Matching a target effective hole mass within a set of crystals of three elements

The task is to find, among 14 crystals of three elements, a crystal whose effective hole mass is 1.262 mₑ within 0.060 mₑ. We use optB86b-vdW in VASP 6.6.1 and calculate one candidate after the other. Before these calculations, all structures were relaxed with PBEsol. Earlier calculations give the band gap of each candidate, listed in the table below.

\begin{tabular}{lr}
\hline
candidate & band gap (eV) \\
\hline
SiSn3O8 (Pmm2) & 1.362 \\
Al3AsP2 (Cm) & 1.462 \\
Ge2N2O (Cc) & 2.520 \\
Sn9Pb3O16 (C222) & 0.305 \\
MgZn2O3 (P3m1) & 1.337 \\
FeTeS (Pmn2\_1) & 0.351 \\
AlInS3 (R-3c) & 1.318 \\
Si3SnO8 (R3m) & 3.169 \\
InAlN2 (R3m) & 0.887 \\
AlInO3 (R-3c) & 2.248 \\
Al3AsP2 (Cc) & 1.508 \\
YNbO4 (P2\_1) & 2.627 \\
Al2BP3 (I-4m2) & 0.854 \\
ScNbO4 (P-4m2) & 1.821 \\
\hline
\end{tabular}

We pick candidates with one trend in mind. In earlier results for crystals of three elements, a larger band gap mostly came with a larger effective hole mass. Our first run is for Al3AsP2 (Cc), which gives 0.321 mₑ. The result is below the target. We therefore pick a crystal with a larger band gap, YNbO4 (2.627 eV), and get 1.773 mₑ. The last two results, joined by a straight line, point to a band gap of about 2.233 eV. Among those left, AlInO3 is closest at 2.248 eV. It gives 1.777 mₑ. The result for AlInO3 is further off, although the rule of thumb said otherwise. This shows that the band gap does not tell the whole story. We go on. We need a lower result, which points to a smaller band gap. ScNbO4, with 1.821 eV, gives 1.278 mₑ. That is close enough to the target of 1.262 mₑ, so the search ends with this crystal after four runs.